The question is which share of F replaced by H brings the volume per atom of NaF (rock salt) to 13.056 Å³, within 0.060 Å³. Calculations with PET-OMAD-S in UPET answer it. The set of possible settings is limited to 0, 25, 50, 75 and 100 %.

The search starts at 75 %. The result is 13.364 Å³. The value is too high, and one run gives no direction. So the next run is at 50 %. It gives 13.048 Å³.

This matches the target within the tolerance. The search ends here. Between the runs, the value 13.056 Å³ would fall at roughly 50.6 %.